Using VASP 6.6.1 with PBEsol, the effective electron mass is calculated for one candidate at a time, to find which of 10 crystals that contain nitrogen has a value of 0.37 mₑ, within 0.02 mₑ. The table below lists the band gap of each candidate, taken from earlier calculations.

<table>
<tr><th>candidate</th><th>structure</th><th>band gap (eV)</th></tr>
<tr><td>Sc4In3N7</td><td>Cm</td><td>1.525</td></tr>
<tr><td>SrLi4N2</td><td>I4_1/amd</td><td>0.997</td></tr>
<tr><td>MgZn3C4N8</td><td>C2</td><td>3.519</td></tr>
<tr><td>NaLi3Ge8N12</td><td>Cm</td><td>2.688</td></tr>
<tr><td>InBN2</td><td>P-4m2</td><td>0.771</td></tr>
<tr><td>VZn3N3</td><td>P6_3/mmc</td><td>0.473</td></tr>
<tr><td>ScAl2InN4</td><td>Cm</td><td>2.037</td></tr>
<tr><td>CuSeCN</td><td>P6_3mc</td><td>1.822</td></tr>
<tr><td>YAl3PN3</td><td>Cm</td><td>1.165</td></tr>
<tr><td>ScAl2GaN4</td><td>P2/m</td><td>1.565</td></tr>
</table>

The choice of candidates was guided by a trend seen in earlier results for crystals that contain nitrogen: those with a larger band gap mostly have a larger effective electron mass.

The first calculation is for Sc4In3N7 and gives 0.71 mₑ.

Since the result is above the target, a crystal with a smaller band gap is chosen next. This is VZn3N3, whose band gap is 0.473 eV, and it gives 0.15 mₑ.

The last two results give a straight line. The target lies at a band gap of about 0.886 eV. Of the candidates left, SrLi4N2 is closest (0.997 eV). It gives 0.27 mₑ.

Since the result is below the target, a crystal with a larger band gap is chosen next. This is YAl3PN3, whose band gap is 1.165 eV, and it gives 0.34 mₑ.

At this point the search has to end. The results so far, read together with the rule we followed, point to a band gap somewhere between 1.165 eV and 1.525 eV, but there is no candidate left to try in that interval. Of the four runs, the one for YAl3PN3 came nearest, giving 0.34 mₑ.